### Finding a target transverse speed of sound among crystals of the CsCl type

Among 8 crystals of the CsCl type, one with a transverse speed of sound of 3.57 km/s, within 0.09 km/s, is sought. Calculations use vdW-DF-cx in SIESTA, for one candidate at a time. Earlier calculations give the volume per atom of each candidate. The table lists these values.

```
candidate	volume per atom (Å³)
MnCo	11.234
VFe	11.541
FeRh	13.216
LuAu	21.048
TaNb	17.725
VRu	13.278
AlCo	11.481
VMn	11.511
```

Earlier work on crystals of the CsCl type shows a trend. A larger volume per atom mostly comes with a lower transverse speed of sound. The next candidate is chosen with this in mind. The search begins with VFe, which gives a transverse speed of sound of 2.96 km/s. Too low. The next candidate should have a smaller volume per atom. MnCo, at 11.234 Å³, gives 3.61 km/s. This is the crystal that was sought.